Calculations with PBE+D3(BJ) in VASP are used to find the biaxial strain in the (0001) plane at which the volume per atom of NbW3S8 (P-6m2) comes to 17.505 Å³, within 0.060 Å³. The available runs cover -3, -2, -1 and 0 % and nothing in between.

The search opens at 0 %, where the result is 17.663 Å³.

The value so far is too high. Since stretching a crystal usually gives it more volume, the next setting to try is -1 %, which gives 17.360 Å³. None of the settings works. The target of 17.505 Å³ lies between the values from -1 % and 0 %, adjacent settings that both fall outside the tolerance. Of these, -1 % is closer, with 17.360 Å³. Interpolating linearly, the target corresponds to about -0.5 %.